Goal: among 12 crystals of space group Imma, find one with an effective electron mass of 0.183 mₑ within 0.020 mₑ. Each candidate is calculated in turn with PBEsol using the unnamed plane-wave code. Earlier calculations give the band gap of each candidate:

```
candidate,band gap (eV)
LiPTeO6,1.85
KNbWO6,2.84
ZnCdSb2O7,0.79
MgGaInO4,2.21
ZnAlInO4,2.13
BaHfSn2O7,2.22
ScInN2,0.72
Ca3SiSe,0.42
LiMoBiO6,1.44
LiTaTeO6,2.32
CsNbWO6,2.80
Y2Cu2SeSO2,1.43
```

Among crystals of space group Imma, earlier results show that a larger band gap mostly goes with a larger effective electron mass, and the choice follows this. Starting with MgGaInO4 gives 0.261 mₑ. Since the result exceeds the target, ZnAlInO4 follows, with a smaller band gap of 2.13 eV, and yields 0.253 mₑ. With the value too high, LiPTeO6 is tried next for its smaller band gap of 1.85 eV. Result: 0.559 mₑ. Against expectation, LiPTeO6 lands further from the target. Clearly band gap alone does not decide, and the search continues. Since the result exceeds the target, ZnCdSb2O7 follows, with a smaller band gap of 0.79 eV, and yields 0.195 mₑ. This is the crystal that was looked for. It meets 0.183 mₑ, and the search needed four runs.